At which thickness of a film with (10-10) faces does the band gap of GaAs (wurtzite) reach 1.209 eV, within 0.030 eV? Calculations with rSCAN in GPAW answer this. The geometries come from an earlier PBEsol relaxation. Runs are available only at 3.5, 6.9, 10.4 and 13.8 Å.

Starting at 10.4 Å, we obtain 1.308 eV. Since the value is too high and one run leaves the direction open, we test 6.9 Å and get 1.388 eV. Since the last step led away from the target, a run at 13.8 Å on the opposite side follows, yielding 1.221 eV. The result is within tolerance, which ends the search after three runs.